Here we're looking for the biaxial strain in the (001) plane that gives Ag3Sn (Pmmn) a volume per atom of 18.23 Å³, within 0.03 Å³. The calculations are done with PBEsol in the unnamed plane-wave code. We can only run it at -2, -1, 0, +1 and +2 %, so those are the settings to pick from.

The first run, at 0 %, gives 18.16 Å³. The value so far is too low, and we know that stretching a crystal usually gives it more volume. That points us to +2 %, which gives 18.47 Å³. With the target between the runs at 0 % and +2 %, +1 % is the natural next step. It gives 18.32 Å³. No available setting hits the target. The results for 0 % and +1 %, which are next to each other, lie on either side of 18.23 Å³, but both fall outside the tolerance. The closest is 0 %, with 18.16 Å³. Linear interpolation between them gives about +0.4 %.